For Al2InBP4 (P3m1), the aim is a mean nearest-neighbour distance of 2.2530 Å within 0.0006 Å, reached by varying the strain along [0001] under uniaxial stress. The runs use PET-OMAD-S in UPET. Calculations are available only at the settings -0.75, 0, +0.75 and +1.5 %.

The opening run is made at 0 % and gives 2.2490 Å.

The value obtained so far is too low. Since stretching a crystal usually moves its atoms apart, the next run uses +0.75 %, which gives 2.2532 Å. This meets the target: at +0.75 %, the value is 2.2532 Å. The search took two runs.